Suppose we need a surface energy of 0.91 J/m², within 0.05 J/m², and have 10 films that contain manganese to choose from. Using MACE-MPA-0 in MACE, we calculate the surface energy of one candidate after another.

We start from the mean nearest-neighbour distance values of the candidates, which come from earlier calculations:

```
candidate,crystal structure,film,mean nearest-neighbour distance (Å)
MnW(010),Cmm2,4.2 Å,2.5303
LaMn2Ge2(101),I4/mmm,11.4 Å,2.5587
MnCrB8(100),C2/m,5.4 Å,1.7381
ZrMnInAu(110),P4mm,9.8 Å,2.7785
MnBe2Co(110),Heusler,5.6 Å,2.2393
VMn2Al(110),Heusler,4.1 Å,2.4439
V2MnFe(110),P4/mmm,8.0 Å,2.4153
Mn2CoGe(110),F-43m,8.0 Å,2.4520
Mn2FeSn(100),Ama2,6.4 Å,2.6149
MnCoNi2(110),F-43m,4.0 Å,2.3712
```

For films that contain manganese, earlier results suggest that the surface energy is mostly lower when the mean nearest-neighbour distance is larger. We let this guide the search.

Starting with MnBe2Co(110), we get a surface energy of 2.19 J/m².

This lies above the target. A crystal with a larger mean nearest-neighbour distance comes next, namely ZrMnInAu(110) (2.7785 Å), and the result is 0.94 J/m².

That matches 0.91 J/m² closely enough, and we have found our crystal.